Selecting from crystals of space group Cmm2 that contain silicon by minimum optical phonon frequency

The target is a minimum optical phonon frequency of 95.13 cm⁻¹, with a tolerance of 2.00 cm⁻¹, among 9 crystals of space group Cmm2 that contain silicon. Each candidate is calculated in turn with PET-OMat-S in UPET 0.3.1. Listed below is the bulk modulus of the candidates, as found in earlier calculations.

| candidate | bulk modulus (GPa) |
|---|---|
| Hf2SiGeO8 | 211.9 |
| W2SiGeO8 | 223.9 |
| HfSiGe2O8 | 216.3 |
| ZrFe3Mo3Si6 | 172.3 |
| TaWMo2Si8 | 198.7 |
| Si3Ge2SnC2 | 92.8 |
| Ta2WMoSi8 | 191.0 |
| Si5Sn2C | 81.1 |
| TaNbW2Si8 | 190.6 |

Guided by earlier results for crystals of space group Cmm2 that contain silicon, the search assumes that a higher bulk modulus mostly means a higher minimum optical phonon frequency. For Si3Ge2SnC2, the first candidate, the result is 62.06 cm⁻¹. That is too low, so a crystal with a higher bulk modulus comes next: TaNbW2Si8, with 190.6 GPa. It gives 97.87 cm⁻¹. Too high. The search turns to ZrFe3Mo3Si6, whose bulk modulus of 172.3 GPa is lower, and finds 94.43 cm⁻¹. That makes it the crystal sought, and the search stops after three runs.